## Selecting from crystals of three elements for a required minimum optical phonon frequency

This section describes a search over 14 crystals of three elements. The target is a minimum optical phonon frequency of 93.17 cm⁻¹, with a tolerance of 5.00 cm⁻¹, and each minimum optical phonon frequency is computed with PBE in VASP, one candidate at a time. The table below gives the bulk modulus for each candidate, taken from earlier calculations.

| candidate | structure | bulk modulus (GPa) |
|---|---|---|
| AlIn5P6 | P3m1 | 62.9 |
| PtIrMo6 | Pm-3 | 273.5 |
| YTi3N4 | Pm-3m | 229.9 |
| Al2SbAs | R3m | 56.2 |
| Hg5Se3S2 | I-4m2 | 45.3 |
| RbKAu2 | Heusler | 13.1 |
| Si3SnC4 | P3m1 | 182.2 |
| Ga3BiP2 | I-4m2 | 57.1 |
| Ga5Sb4As | I-4m2 | 47.5 |
| Ba2ZrO4 | I4/mmm | 106.3 |
| LiRuN | P6_3mc | 100.6 |
| TiNbAl6 | Cmmm | 116.6 |
| Al2CuRh | P4/mmm | 151.6 |
| LuSbO4 | P2_12_12 | 149.8 |

In crystals of three elements, as earlier results show, the minimum optical phonon frequency is mostly higher when the bulk modulus is higher. This served as our guide in the search. We start with Si3SnC4, which gives 115.80 cm⁻¹. The result is above the target. We therefore pick LuSbO4, whose bulk modulus is lower at 149.8 GPa, and obtain 95.87 cm⁻¹. This crystal therefore meets the requirement, which completes the search after two runs.